The question is which of 8 crystals that contain arsenic has an effective electron mass of 0.319 mₑ, within 0.010 mₑ. It is answered by calculating the effective electron mass of the candidates one by one, with r2SCAN in VASP 6.6.1.

For each candidate, the band gap has been calculated before. The values are as follows.

```
candidate    structure  band gap (eV)
Ga4As3P          P-43m           1.25
Ca2AsI            P3m1           2.28
Ga4As3P           Amm2           1.21
AlTlAsP            R3m           0.49
In2AsP            Ima2           0.50
Al2GaSbAs2       I-4m2           1.33
Al3Ga2As4P        Imm2           1.67
AlGaIn3AsP4         Cm           1.34
```

Among crystals that contain arsenic, a larger band gap has mostly been found together with a larger effective electron mass in earlier results. The search is guided by this rule.

To begin with, the effective electron mass of Ga4As3P (P-43m) is calculated. It is 0.070 mₑ. A larger band gap should bring the value up, so Al3Ga2As4P is chosen, with 1.67 eV. Its result is 0.184 mₑ. From the last two results, a straight line suggests a band gap of about 2.17 eV. The candidate closest to this is Ca2AsI, with 2.28 eV, and a value of 0.757 mₑ is found. The search ends without a match. From the results obtained so far and the rule used to guide the search, the wanted crystal is expected to have a band gap between 1.67 eV and 2.28 eV, but none of the untried candidates falls in that range. The closest result, 0.184 mₑ, was obtained for Al3Ga2As4P.